Among 17 crystals that contain nitrogen, I looked for one with a minimum direct gap of 3.47 eV (within 0.10 eV), calculating the candidates one after another with optB88-vdW in CP2K. The geometries used here come from an earlier relaxation with PBEsol.

The table below gives the mean atomic mass of each candidate, which is already available.

```
candidate           mean atomic mass (u)
Sn3N4 (P31c)                       58.88
NaLi2Sc3N3Cl3 (Cm)                 26.68
ScGaN2 (R-3m)                      35.67
Sc3Al2GaN6 (P3m1)                  28.55
Sc5InN6 (P2/m)                     35.30
Al2GaBN4 (P3m1)                    23.82
YSc3InN5 (Imm2)                    40.86
AlSbN2 (Cm)                        44.19
InAlN2 (Cm)                        42.45
LuScInN3 (I4mm)                    62.79
LaScInN3 (I4mm)                    56.78
Sc3In5N8 (Cmm2)                    51.31
Al2Ga3BN6 (Cm)                     29.83
GaAlN2 (P3m1)                      31.18
YScInN3 (I4mm)                     48.45
GaInN2 (P3m1)                      53.14
Y4InN5 (Immm)                      54.05
```

The choice of candidates is guided by earlier results for crystals that contain nitrogen, in which a higher mean atomic mass has mostly gone together with a smaller minimum direct gap.

The search begins with AlSbN2, for which the minimum direct gap is 1.35 eV. That is too low, so the next candidate should have a mean atomic mass that is lower: NaLi2Sc3N3Cl3, with 26.68 u. It gives 3.56 eV. This is the one we were after, which ends the search after two runs.